# Searching among gallium-doped crystals for a chosen substitution energy

Here, 9 gallium-doped crystals are candidates for a substitution energy of 5.1 eV, with a tolerance of 0.2 eV. Their substitution energies are calculated singly with PBEsol, run in the unnamed plane-wave code, until one fits.

Earlier calculations provide the change in volume per atom of each candidate, as listed below.

| candidate | crystal structure | defect | change in volume (%) |
|---|---|---|---|
| Cu | fcc | Ga-doped, cell of 27 atoms | 0.9 |
| TaSi4C5 | P3m1 | Ga-doped, cell of 40 atoms | −0.9 |
| MgSiO3 | R-3 | Ga-doped, cell of 40 atoms | 1.9 |
| FeCo3B4 | Pm | Ga-doped, cell of 32 atoms | 1.5 |
| MoN | P6_3/mmc | Ga-doped, cell of 32 atoms | 0.5 |
| WSi2 | I4/mmm | Ga-doped, cell of 27 atoms | 1.5 |
| VSiC2 | P3m1 | Ga-doped, cell of 48 atoms | 0.7 |
| PbO2 | Pnma | Ga-doped, cell of 24 atoms | −1.8 |
| In | I4/mmm | Ga-doped, cell of 32 atoms | −0.9 |

In gallium-doped crystals, as earlier calculations show, a larger change in volume per atom mostly coincides with a higher substitution energy. The search takes this tendency as its guide. Calculated first, Ga-doped VSiC2 has a substitution energy of 1.3 eV. The last result lies below the target, which points to a crystal with a larger change in volume per atom. Ga-doped MgSiO3, at 1.9 %, produces 5.1 eV. The result identifies this crystal as the one sought, which concludes the search.